# Finding a crystal with the right band gap among crystals of three elements

Let's find a crystal among 10 crystals of three elements whose band gap is 1.21 eV, within 0.10 eV. We run VASP with HSE06 on one candidate at a time.

The table below gives the mean atomic mass of each candidate, which we know in advance.

<table>
<tr><th>candidate</th><th>mean atomic mass (u)</th></tr>
<tr><td>NaBF4 (Cmcm)</td><td>18</td></tr>
<tr><td>NbRuBi (half-Heusler)</td><td>134</td></tr>
<tr><td>CdSnO3 (R3c)</td><td>56</td></tr>
<tr><td>CdPbO3 (R-3)</td><td>74</td></tr>
<tr><td>CsPbBr3 (Pnma)</td><td>116</td></tr>
<tr><td>NbInO4 (P2/c)</td><td>45</td></tr>
<tr><td>NbBiO4 (I4_1/a)</td><td>61</td></tr>
<tr><td>ZrSnS4 (P-4m2)</td><td>56</td></tr>
<tr><td>GaBN2 (P3m1)</td><td>27</td></tr>
<tr><td>MgHfN2 (I4_1/amd)</td><td>58</td></tr>
</table>

Earlier results for crystals of three elements show that those with a higher mean atomic mass mostly have a smaller band gap, and we use this to guide the choice. Starting with GaBN2, the band gap is 4.91 eV. The result exceeds the target. The next choice, CdPbO3, has a higher mean atomic mass of 74 u and gives 1.24 eV. That matches the target of 1.21 eV, and we can stop after two runs.